# Ti2TaNbSi8 (Cm): transverse strain controlled by strain along [001] under uniaxial stress

To locate the strain along [001] under uniaxial stress that brings the transverse strain of Ti2TaNbSi8 (Cm) to 0.227 % (tolerance 0.020 %), we carried out a series of PBEsol calculations with VASP 6.6.1. Calculations are available only at the following settings: -1, -0.5, +0.5 and +1 %.

The search started at -0.5 % with a result of 0.110 %.

It is known that a crystal that is stretched in one direction usually shrinks across it. As the value so far was too low, the search moved to -1 %, where the result was 0.223 %.

This lies within the tolerance of the target value, and the search therefore stops here.